Biaxial strain in the (0001) plane as a means of setting the in-plane stress of W3MoSe6S2 (P3m1)

We determine the biaxial strain in the (0001) plane at which the in-plane stress of W3MoSe6S2 (P3m1) reaches 3.5 GPa to within 0.4 GPa, using PBE+D3(BJ) calculations performed with VASP 6.6.1. The available runs are restricted to settings of -1.6, -0.8, +0.8 and +1.6 %.

An initial calculation at −0.8 % yields −2.0 GPa. The current value is too low. As more stretching needs more tensile stress, the appropriate next setting is +1.6 %, for which the calculation returned 3.7 GPa. This falls within the tolerance, and the search is accordingly concluded.